For AlH3 (R-3c), the pressure is sought at which the lattice parameter a equals 4.10 Å, within 0.02 Å. Calculations with PBEsol, carried out in ABINIT, provide the answer. It should be understood that results can be obtained solely at 0, 5, 10, 15 and 20 GPa.

At 0 GPa, the starting point, the result is 4.35 Å. The value obtained so far is too high. Since pressure usually shortens the lattice parameters, the next run is made at 10 GPa, which gives 4.05 Å. The target lies between the results at 0 GPa and 10 GPa, so the next run is at 5 GPa, between the two. It gives 4.17 Å. Between the adjacent settings 5 GPa and 10 GPa the result passes the target of 4.10 Å, yet neither falls within the tolerance. Interpolating linearly gives about 7.9 GPa as the point where the target would be reached. Of the two, 10 GPa comes closest, at 4.05 Å.